The question is at which share of In replaced by Y the volume per atom of ScAlInN3 (P3m1) reaches 10.819 Å³, within 0.030 Å³. Calculations with PET-OMAD-S in UPET 0.3.1 answer it. Each run must use one of the settings 0, 33.3, 66.7 and 100 %.

Run one is at 0 %. It gives 10.658 Å³. The opening run used the extreme setting at one end. Its value lay below the target. The remaining candidates all lie on one side of it. Of these, 33.3 % comes next. It yields 10.826 Å³. This value counts as a match for the target of 10.819 Å³. The search ends here.